# Screening of crystals that contain selenium for a specified transverse speed of sound

Using MACE-MPA-0 in MACE, we calculated the transverse speed of sound for one candidate at a time in order to find which of 13 crystals that contain selenium reaches 3.0 km/s within 0.1 km/s. Prior calculations have established the volume per atom of all the candidates, and we summarise them as follows.

| candidate | structure | volume per atom (Å³) |
|---|---|---|
| Mg7ZnSe8 | Cmmm | 20.7 |
| Mg2ZnCdSe4 | I-42m | 27.0 |
| Ge3TeSeS | Cm | 25.1 |
| Ge3PbTeSe3 | P4/mmm | 26.0 |
| AlGaAg2Se4 | I-4 | 25.6 |
| Zn4Te2SeS | P3m1 | 25.8 |
| Cd3Se2S | P-3m1 | 22.7 |
| SrEuTeSe | R3m | 33.1 |
| Si3Se2O4 | C2 | 18.2 |
| BeAg2SnSe4 | I-4 | 25.0 |
| Ba2ScNbSe6 | Fm-3m | 28.1 |
| CaTiSeO2 | P4/mmm | 16.0 |
| Sn2SeO3 | R-3m | 17.6 |

In previous work on crystals that contain selenium, crystals with a larger volume per atom were found for the most part to have a lower transverse speed of sound. This observation informed the order in which candidates were examined.

1. We began with CaTiSeO2, for which the transverse speed of sound was calculated to be 3.7 km/s.
2. The result lies above the target. The next candidate, Mg7ZnSe8, has a larger volume per atom (20.7 Å³) and gave 3.0 km/s.

As the value lies within the tolerance, this is the crystal sought, found after two runs.